This section searches 12 crystals that contain zirconium for a Debye temperature of 549 K within 10 K, calculating one candidate after another with PET-OMAD-S in UPET. The mean nearest-neighbour distance of each candidate is known from earlier calculations and is listed below.

```
candidate	structure	mean nearest-neighbour distance (Å)
ZrMoN2	P4/mmm	2.20
ZrHfIn2	P2_1/m	2.84
Zr2AlRh4Pb	R-3m	2.64
ZrOs	CsCl type	2.81
ZrHfN2	P-6m2	2.25
Zr3HfSi4	Pm	2.58
Zr2HfN3	Cm	2.25
Zr2VCN2	P3m1	2.18
Zr3WSi5Ge3	P2	2.64
ZrTiCu2	Amm2	2.58
ZrPd3	Cu3Au type	2.81
Zr2TaNbN4	P2_1/m	2.20
```

For crystals that contain zirconium, earlier results indicate that the Debye temperature is mostly lower where the mean nearest-neighbour distance is larger. The search uses this as a guide.

Run 1: ZrPd3, 371 K.

The result falls short of the target. The next candidate has a smaller mean nearest-neighbour distance: Zr3HfSi4 (2.58 Å), giving 464 K.

Since the value lies below the target, ZrHfN2 is chosen for its smaller mean nearest-neighbour distance of 2.25 Å. It yields 545 K.

The tolerance is met, and this crystal is the one looked for. The search took three runs.